# Determination of the biaxial strain in the (010) plane that yields a target mean nearest-neighbour distance in CdCuAg (Imma)

We determine the biaxial strain in the (010) plane at which the mean nearest-neighbour distance of CdCuAg (Imma) reaches 2.682 Å to within 0.004 Å, using PBEsol calculations performed with GPAW. The set of settings at which runs were possible comprises -2, -1, 0, +1 and +2 % and no others.

The first run, at +2 %, gives 2.703 Å. The current value is too high. As stretching a crystal usually moves its atoms apart, the appropriate next setting is 0 %, for which the calculation returned 2.659 Å. A straight line through the last two runs reaches the target at approximately +1.0 %. The nearest available setting, +1 %, gives 2.681 Å. This falls within the tolerance, and the search is accordingly concluded.

The following table summarises all runs in the order in which they were performed.

| strain (%) | mean nearest-neighbour distance (Å) |
|---|---|
| 2 | 2.703 |
| 0 | 2.659 |
| 1 | 2.681 |